Target: a maximum gap near the Fermi level of 4.55 eV, within 0.10 eV. Candidates: 11 point defects in crystals that contain germanium. Method: GFN1-xTB in tblite, one candidate per run.

Earlier calculations give the distance to the site's neighbours of each candidate:

| candidate | crystal structure | defect | mean distance to neighbours (Å) |
|---|---|---|---|
| Ge3C5 | P-43m | As-doped, cell of 64 atoms | 2.0238 |
| SiGe2 | F222 | 12.5% As, −1% biaxial strain in the (110) plane | 2.4549 |
| Si3Ge | R3m | 6.25% As, +4.5% biaxial strain in the (0001) plane | 2.5144 |
| SiGe5C6 | P31m | N-doped, cell of 36 atoms | 2.0707 |
| GeC | P3m1 | B-doped, cell of 40 atoms | 2.0491 |
| Ge | P4_32_12 | Sb-doped, cell of 24 atoms | 2.6977 |
| GeSiC2 | R3m | Al-doped, cell of 28 atoms | 2.0855 |
| Si4Ge5Sn | Cm | Bi-doped, cell of 30 atoms | 2.7207 |
| Si3GeC4 | P-43m | Sb-doped, cell of 32 atoms | 2.1233 |
| GeC7 | P-43m | Si-doped, cell of 64 atoms | 1.7767 |
| Si2GeC3 | P3m1 | 6.25% Al | 2.0654 |

Previous results on point defects in crystals that contain germanium indicate that the maximum gap near the Fermi level is mostly smaller when the distance to the site's neighbours is larger. This trend directs the search.

First, Sb-doped Ge is calculated. Result: 0.35 eV. Since the value is below the target, the search moves to a smaller distance to the site's neighbours. Si-doped GeC7, at 1.7767 Å, yields 4.52 eV. This matches 4.55 eV within the tolerance. The search ends here.